**Matching a target effective electron mass across crystals that contain arsenic**

Among 14 crystals that contain arsenic, we look for an effective electron mass of 0.457 mₑ, within 0.030 mₑ. One candidate at a time, r2SCAN calculations in the unnamed code give the effective electron mass. Previous calculations supply the minimum direct gap for all candidates. We list them here.

```
candidate	minimum direct gap (eV)
Al3Ga3AsP5 (P3m1)	1.848
GaInAs2 (Pmn2_1)	0.344
AlGaInAs3 (P6_3mc)	0.588
FeAs2 (Pnnm)	0.686
TaAg2AsO6 (R-3)	2.272
Ga3AsP2O12 (C2)	4.747
RbMg2AsSe (I-4m2)	1.109
Al2GaSb2As (Imm2)	0.951
Al5Sb2As3 (Imm2)	1.056
AlIn5AsP5 (P3m1)	0.936
Al6AsN5 (P31m)	3.480
Ba2TaAsO6 (Fm-3m)	2.612
Al2GaInSbAs3 (P1)	0.809
AsNO (I2_12_12_1)	3.612
```

Earlier results for crystals that contain arsenic suggest a rule of thumb. If the minimum direct gap is larger, the effective electron mass is mostly larger as well, and this steers the search.

For Al6AsN5, the first candidate, we get 0.283 mₑ.

The value falls short, and AsNO (minimum direct gap 3.612 eV, which is larger) comes next, giving 0.487 mₑ.

That makes this crystal the one we want, and we stop here.